Finding the share of Hg replaced by Mg that gives HgTe (zinc blende) a set mean nearest-neighbour distance

At which share of Hg replaced by Mg does HgTe (zinc blende) reach a mean nearest-neighbour distance of 2.8013 Å, within 0.0020 Å? r2SCAN calculations in VASP answer this. Runs are possible only at 0, 25, 50, 75 and 100 %.

At 100 %: 2.7974 Å. Since the first run, at an end setting, already gave a value that is too low, only one side is left. Next: 75 %, giving 2.8021 Å. The target of 2.8013 Å is met within the tolerance, and the search stops here. An interpolation between the runs gives about 79.3 % for exactly 2.8013 Å.